Crystals that contain tin screened for a target Fermi velocity

We search 12 crystals that contain tin for a Fermi velocity of 3.3 ×10⁵ m/s, within 0.3 ×10⁵ m/s. Each candidate needs its own calculation. These use TM in VASP. The volume per atom of each candidate was calculated earlier. The next table gives these values.

| candidate | structure | volume per atom (Å³) |
|---|---|---|
| InNiSn | half-Heusler | 19.11 |
| Fe2RuSn | F-43m | 13.98 |
| NiPd2Sn | P4/mmm | 14.77 |
| Fe2CoSn | F-43m | 12.88 |
| Fe2PtSn | F-43m | 14.66 |
| Fe2NiSn | F-43m | 13.12 |
| CuPd2Sn | P4/mmm | 15.11 |
| AgPd2Sn | P4/mmm | 16.45 |
| Fe2IrSn | F-43m | 14.23 |
| MnSn2 | P4/mmm | 21.48 |
| SnSb | rock salt | 27.71 |
| AuSn | NiAs type | 22.40 |

The choice is guided by earlier results for crystals that contain tin. In those, the volume per atom and the Fermi velocity mostly increase together. A larger volume per atom therefore points to a higher Fermi velocity.

1. First comes AgPd2Sn. The calculated Fermi velocity is 5.1 ×10⁵ m/s.
2. The result is above the target. The next candidate should have a smaller volume per atom. We take Fe2IrSn, whose volume per atom is 14.23 Å³. It gives 4.0 ×10⁵ m/s.
3. We are above the target. Next is Fe2CoSn, with a smaller volume per atom of 12.88 Å³. Its result is 3.2 ×10⁵ m/s.

This crystal meets the tolerance. The search ends after three runs.